Selection by longitudinal speed of sound among crystals that contain tin

The longitudinal speed of sound of 12 crystals that contain tin is computed candidate by candidate at the r2SCAN level in VASP until a value of 4.5 km/s within 0.2 km/s is obtained.

For every candidate, the mean atomic mass is already available and is listed below.

```
candidate,mean atomic mass (u)
Pt3Sn (Cu3Au type),176
KSnAs (P6_3mc),78
Si6GeSn (Cm),45
MgSnPbS3 (P3m1),74
SiSn (P-6m2),73
SnO2 (Pa-3),50
SnSb (rock salt),120
SnSF2 (P4/mmm),47
GeSnO4 (Pmmm),43
SnO2 (Pbcn),50
SnO (rock salt),67
Si2SnC3 (P6_3mc),35
```

For crystals that contain tin, it is known from earlier results that the longitudinal speed of sound is mostly lower where the mean atomic mass is higher. This relation is applied when candidates are chosen.

The search begins with SiSn, for which a longitudinal speed of sound of 5.1 km/s is calculated. A higher mean atomic mass is sought next because the value is too high, and KSnAs, with a mean atomic mass of 78 u, gives 3.6 km/s. The result lies below the target, and the next candidate is therefore MgSnPbS3, whose mean atomic mass is lower at 74 u. A value of 4.5 km/s is obtained. With this value, the target of 4.5 km/s is reached, and this crystal was taken as the answer after three runs.